Out of 10 films with (110) faces, which one comes to an ionisation energy of 4.094 eV, within 0.100 eV? We check the candidates one after another with HSE06 in VASP. The crystal structures were relaxed beforehand with PBEsol, a different method from the one used for these values.

From previous calculations, the candidates have these values of band gap:

```
candidate          crystal structure                     film  band gap (eV)
KTi2AlO6(110)                   Amm2                    4.3 Å           4.86
AlP(110)                           –   10 Å, P at the surface           1.66
Al2AsP(110)                        –    8 Å, P at the surface           1.92
Ga2SbP(110)                        –    9 Å, P at the surface           1.08
ScPdSb(110)             half-Heusler                    4.4 Å           0.87
CdSe(110)                zinc blende                    6.4 Å           2.42
TiO2(110)                     rutile                   13.0 Å           3.63
GaSb(110)                zinc blende                   10.8 Å           1.07
Cs2Ga2Br3Cl3(110)               Fmm2                   11.3 Å           1.64
InAs(110)                          –  13 Å, As at the surface           1.21
```

Previous results give us a rule of thumb for films with (110) faces. When their band gap is larger, their ionisation energy is mostly higher too, and this guides the choice.

1. The first candidate is Ga2SbP(110), with an ionisation energy of 5.224 eV.
2. That is too high, so the next pick has a smaller band gap: ScPdSb(110), at 0.87 eV. It gives 4.127 eV.

That settles it: this crystal is the one we were after.